This search varies the share of Mg replaced by Zn for MgWN2 (P6_3/mmc) until its density comes within 0.080 g/cm³ of 10.279 g/cm³. Each run uses r2SCAN in VASP. Runs are possible only at 0, 25, 50, 75 and 100 %.

Starting at 75 %, the calculation returns 11.256 g/cm³.

That is too high. One run does not show which way to go, so a second run follows at 50 %. It gives 10.873 g/cm³.

The linear estimate from the last two runs is about 11 %. We run at 0 %, the closest available setting, and get 10.103 g/cm³.

With the target between the values at 0 % and 50 %, the next setting is 25 %, between the two. It yields 10.490 g/cm³.

The target, 10.279 g/cm³, falls between two neighbouring settings, 0 % and 25 %. Neither result lies within the tolerance, so no setting fits. 0 % comes nearest with 10.103 g/cm³. By linear interpolation, the target corresponds to about 11 %.